Among 13 crystals that contain zinc, a crystal is sought whose volume per atom is 21.41 Å³ ± 0.70 Å³. Candidates are calculated one by one with PBEsol in the unnamed plane-wave code. Values of mean atomic mass, already known for all candidates, are as follows.

| candidate | structure | mean atomic mass (u) |
|---|---|---|
| ZnSiP2 | I-42d | 38.85 |
| ScZnGaO4 | R3m | 34.87 |
| ZnSiAs2 | I-42d | 60.83 |
| ZnSnP2 | I-42d | 61.51 |
| Ti4ZnPbN2 | P-6m2 | 61.51 |
| ZnSnAs2 | I-42d | 83.48 |
| ZnSnSb2 | I-42d | 106.90 |
| ZnSnN2 | I-42d | 53.03 |
| ZnTe | wurtzite | 96.49 |
| Mg2ZnCdO4 | P3m1 | 36.30 |
| ZnSe | P6_3mc | 72.18 |
| MgZnSe2 | R3m | 61.91 |
| ZnAlGaO4 | R3m | 32.30 |

For crystals that contain zinc, earlier results indicate that the volume per atom is mostly larger where the mean atomic mass is higher. The search uses this as a guide.

Calculation begins with ZnSnP2, which gives 22.28 Å³.

Too high. Next: ZnSiAs2, with a lower mean atomic mass (60.83 u). Result: 21.29 Å³.

With this result the crystal matches the target of 21.41 Å³ within the tolerance, and the search stops.